Objective: the share of N replaced by C at which ZrN (rock salt) has a lattice parameter a of 4.665 Å, to within 0.007 Å. Method: MACE-MPA-0 as implemented in MACE 0.3.16. Calculations are available only at the following settings: 0, 25, 50, 75 and 100 %.

The search starts at 50 %, giving 4.651 Å. The value falls short of the target, and the direction of change is not yet known. A run at 100 % gives 4.729 Å. The results at 50 % and 100 % bracket the target. A run at 75 %, between them, yields 4.688 Å. Neither 50 % nor 75 %, two neighbouring settings whose results enclose the target of 4.665 Å, comes within the tolerance. 50 % is closest, with 4.651 Å. By linear interpolation, the target would be reached at about 59 %.